### Hf2SnSe3S3 (single layer): reaching a target ionisation energy by varying the biaxial strain in its plane

This entry searches for the biaxial strain in its plane at which Hf2SnSe3S3 (single layer) has an ionisation energy of 6.16 eV, within 0.03 eV. All runs use HSE06@PBE in GPAW. Relaxation of the structures was done earlier, with r2SCAN. Runs are available only at -3, -1.5, 0, +1.5 and +3 %.

The first run is at 0 %. It gives 6.46 eV.

The result is too high. One point does not give a direction. So the next run is at -1.5 %, giving 6.31 eV.

A linear estimate from the last two runs puts the target at about -3.0 %. The next run is at -3 %, the nearest setting. Result: 6.14 eV.

6.14 eV at -3 % is close enough to 6.16 eV. The search ends after three runs.